## Control of volume per atom in Al2SbAs (P3m1) by strain along [0001] under uniaxial stress

We determine, with PBE calculations in the unnamed plane-wave code, the strain along [0001] under uniaxial stress that brings the volume per atom of Al2SbAs (P3m1) to 26.536 Å³ within 0.030 Å³. Calculations are available only at -1, 0, +1 and +2 %.

A first calculation at +2 % gives 27.057 Å³. So far the value is too high. The next setting, 0 %, is chosen on the side indicated by the fact that stretching a crystal usually gives it more volume, and it gives 26.723 Å³. A linear estimate from the last two runs places the target near −1.1 %. The closest setting that can be run is −1 %, and it gives 26.555 Å³. This meets the target of 26.536 Å³ within the tolerance, and no further runs are needed.

The complete sequence of runs described above is given in the following table.

```
strain (%)  volume per atom (Å³)
2                         27.057
0                         26.723
−1                        26.555
```